Finding the share of In replaced by Al that gives In8Sb3As2P3 (Pm) the lattice parameter c I want

Which share of In replaced by Al brings the lattice parameter c of In8Sb3As2P3 (Pm) to 7.0651 Å, within 0.0200 Å, can be answered with PET-OMAD-S calculations in UPET 0.3.1, and that is what was done here. Keep in mind that the available settings are limited to 0, 12.5, 62.5, 87.5 and 100 %.

The search begins at 87.5 %, which gives 7.1462 Å. The value is above the target. With only one run there is no way to know which direction helps, so a second calculation at 12.5 % follows and yields 7.4891 Å.

The direction was wrong, so the search turns around to 100 %, where the result is 7.0762 Å. That falls within the tolerance, so no further runs are needed.